The pressure at which TaNbO4 (Cmmm) reaches a target mean nearest-neighbour distance

The aim is to find the pressure at which the mean nearest-neighbour distance of TaNbO4 (Cmmm) reaches 2.013 Å, to within 0.002 Å. The mean nearest-neighbour distance is calculated with AM05 in SIESTA 5.4.2. Calculations are available only at the following settings: 0, 4, 8 and 12 GPa.

A first calculation at 12 GPa gives 1.980 Å. Because pressure usually brings the atoms closer together, a value that is too low points the search towards 8 GPa, where the result is 1.990 Å.

The last two runs, joined by a straight line, point to about -1.2 GPa. The nearest setting that can be used is 0 GPa, giving 2.014 Å. This value is acceptable, being within the tolerance, and the search concludes with three runs in all.